The task is to find the thickness of a film with (11-20) faces at which ZrHf (WC type) has a mean nearest-neighbour distance of 2.9410 Å, to within 0.0030 Å. The answer is sought through PBEsol calculations in VASP 6.6.1. Calculations are available at the following settings only: 4.8, 6.3, 7.9 and 9.5 Å.

At 9.5 Å, the starting point, the result is 3.0039 Å. At the extreme setting used first, the value was too high. This leaves only the settings on one side to be tried. The run at 7.9 Å gives 2.9934 Å. Since the last step helped but fell short, the setting is taken further, to 6.3 Å, where the result is 2.9740 Å. Further along in the same direction, at 4.8 Å, the result is 2.9404 Å. This falls within the tolerance of the target, so the search ends.